## Biaxial strain in the (0001) plane as a control on the minimum direct gap of MgMoN2 (P6_3/mmc)

The study seeks the biaxial strain in the (0001) plane at which MgMoN2 (P6_3/mmc) has a minimum direct gap of 1.550 eV, within 0.010 eV. We run PBEsol in VASP to find it. Runs are available at -1.5, 0, +1.5 and +3 % and at no other setting.

We start at 0 % and obtain 1.641 eV. The value lies above the target. With only one run, the direction is unclear, so a second run at -1.5 % follows and gives 1.760 eV. Drawing a straight line through the last two results places the target near +1.1 %. We take +1.5 %, the nearest setting we can use, and obtain 1.547 eV. The value is close enough to the target, so the search concludes after three runs.